Matching a chosen effective hole mass among crystals that contain arsenic: a worked exercise

Our target is an effective hole mass of 0.21 mₑ, with a tolerance of 0.03 mₑ. The candidates are 11 crystals that contain arsenic. We compute their effective hole masses one by one with PBEsol in Quantum ESPRESSO.

Before starting, we collect the minimum direct gap of each candidate. These results come from earlier calculations and appear in the table below.

| candidate | structure | minimum direct gap (eV) |
|---|---|---|
| AlB4As4N | R3m | 0.9 |
| Al5As4P | R3m | 1.9 |
| Ga8As5P3 | Amm2 | 0.9 |
| CaAs2C | R-3m | 0.6 |
| Al4SbAs3 | R3m | 0.7 |
| Tl3AsSe2S | Cm | 0.3 |
| AlGa2Sb2As | C222_1 | 0.4 |
| AuAsP2S7 | C2 | 1.1 |
| Al4In3As4P3 | R3m | 0.8 |
| BaAlAsO3F2 | P-62c | 2.5 |
| Al5As2P3 | I-4m2 | 1.5 |

Earlier results for crystals that contain arsenic show a trend. Those with a larger minimum direct gap mostly have a larger effective hole mass. We use this to guide the choice. A first calculation for AlB4As4N yields an effective hole mass of 0.32 mₑ. We are above the target. We therefore move to a smaller minimum direct gap. The candidate Al4In3As4P3 has 0.8 eV and gives 0.22 mₑ. The result agrees with the target 0.21 mₑ within the tolerance. The search ends with this crystal after two runs.